MnFe2Co2 (Fmmm): finding the biaxial strain in the (001) plane that gives a chosen volume per atom

The question here is at which biaxial strain in the (001) plane the volume per atom of MnFe2Co2 (Fmmm) reaches 11.264 Å³, within 0.020 Å³. We answer it with MEAM calculations in LAMMPS. Only the settings -3, -2, -1 and 0 % were available for the runs.

A first calculation at 0 % gives a value of 11.560 Å³.

With the value too high, the choice of the next setting follows from the fact that stretching a crystal usually gives it more volume. Accordingly, -2 % is tried next, and it yields 11.261 Å³.

Since this matches the target of 11.264 Å³ within the tolerance, no further runs are needed.

An interpolation between the calculated points places the exact value of 11.264 Å³ near -1.98 %.